**Looking through crystals that contain bismuth for a given net spin moment per atom**

The question is which of 12 crystals that contain bismuth has a net spin moment per atom of 0.66 μB, within 0.09 μB. The net spin moment per atom is calculated for one candidate at a time with PBE in FLEUR MaX-R8.1.

Earlier calculations provide the density of states near the Fermi level for all candidates, listed here.

| candidate | structure | DOS within 0.2 eV of the Fermi level (states/eV per atom) |
|---|---|---|
| SmCuBiO4 | I4mm | 0.732 |
| RuBiO3 | R3m | 0.518 |
| DyBi | NiAs type | 8.219 |
| Sr2MnReBi4 | I-4m2 | 0.556 |
| FeRuBi2O6 | R3 | 0.461 |
| DyBi | rock salt | 8.098 |
| AlRuBi2O6 | P4/mmm | 0.329 |
| LaNdBi2 | R-3m | 4.424 |
| Fe2RuBiO6 | R3 | 0.544 |
| LaTiBi2O6 | P3m1 | 0.365 |
| DyBi | CsCl type | 8.404 |
| MnCrBi2 | P-3m1 | 0.509 |

The choice is guided by earlier results for crystals that contain bismuth. In these, crystals with a higher density of states near the Fermi level mostly also have a larger net spin moment per atom. Starting with DyBi (NiAs type), the net spin moment per atom is 2.38 μB. The result is above the target. I turn to a crystal with a lower density of states near the Fermi level, SmCuBiO4 (0.732 states/eV per atom), which gives 0.69 μB. That matches the target of 0.66 μB, and the search stops after two runs.